## Searching among crystals that contain aluminium for a given elastic constant C44

The goal is a crystal with an elastic constant C44 of 63.44 GPa, within 4.00 GPa, from among 12 crystals that contain aluminium. Each candidate is computed separately using PET-MAD-S 1.6 in UPET. For each candidate, the mean nearest-neighbour distance is already available from previous calculations.

```
candidate           mean nearest-neighbour distance (Å)
AlIn4Sb3N2 (R3m)                                  2.388
AlGa5As6 (R3)                                     2.455
AlGa3In4N8 (P-4)                                  1.993
Al2Ga3Sb3As2 (R3m)                                2.545
AlMoC (P31m)                                      2.068
TiAlCN (R3m)                                      2.084
Al5In2As7 (I-4m2)                                 2.490
ScAlIn4N6 (P3m1)                                  2.075
AlIn2AsP2 (P-3m1)                                 2.669
ZnAlInS4 (R3m)                                    2.394
AlTlBi2 (P4/mmm)                                  3.224
Al7AsP6 (R3m)                                     2.375
```

Previous results for crystals that contain aluminium relate the two properties. Those with a larger mean nearest-neighbour distance mostly have a lower elastic constant C44, and this directs the choice.

The search starts with ScAlIn4N6, which gives 50.20 GPa.

Since the value is too low, the search moves to a smaller mean nearest-neighbour distance. AlGa3In4N8, with 1.993 Å, gives 114.33 GPa.

A straight line through the last two results puts the target at a mean nearest-neighbour distance of about 2.058 Å. Of the remaining candidates, AlMoC is nearest, with 2.068 Å. It gives 83.62 GPa.

No crystal was found. The mean nearest-neighbour distance sought lies between 2.068 Å and 2.075 Å, according to the results obtained and the rule that directed the search. There is no untried candidate within these bounds. Of the crystals computed in three runs, ScAlIn4N6 came closest, with 50.20 GPa.